Finding the strain along [111] under uniaxial stress at which AlCo4SiO8 (F-43m) has a desired transverse strain

The aim was to find the strain along [111] under uniaxial stress at which AlCo4SiO8 (F-43m) attained a transverse strain of 0.34 % within 0.08 %. Calculations were performed with PBE in the unnamed plane-wave code. Only the settings -2.4, -1.2, +1.2 and +2.4 % were available for the calculations.

At +2.4 %, the initial run resulted in -0.77 %. It is known that a crystal that is stretched in one direction usually shrinks across it. As the current value was too low, +1.2 % was tried next and yielded -0.39 %.

A straight line through the last two runs reached the target at about -1.1 %. The nearest available setting, -1.2 %, gave 0.39 %. With this value within the tolerance, the search ended.